The band gap of ScInN2 (R3m) should reach 1.23 eV, within 0.02 eV. The share of Sc replaced by Al needed for this is found from PBEsol calculations in the unnamed plane-wave code. Calculations are available only at the following settings: 0, 33.3, 66.7 and 100 %.

At 66.7 %, the first run yields 1.12 eV. A second run is needed to find the direction, since the value is too low. At 33.3 % it gives 1.24 eV. The target of 1.23 eV is thus met within the tolerance, and the search stops here.